Mean nearest-neighbour distance of Si7GeC8 (P3m1) as a function of strain along [0001] under uniaxial stress

The question here is at which strain along [0001] under uniaxial stress the mean nearest-neighbour distance of Si7GeC8 (P3m1) comes within 0.0009 Å of 1.8867 Å. I answered it with PET-OMAD-S+D3(BJ) calculations in UPET 0.3.1. The answer has to come from runs at -1, 0, +1 and +2 %, as I cannot run at any other setting.

The first run, at +2 %, gives 1.8895 Å. So far the value is too high. Since stretching a crystal usually moves its atoms apart, I moved to +1 %, which gives 1.8863 Å. That result lies close enough to the target of 1.8867 Å, and the search stops after two runs.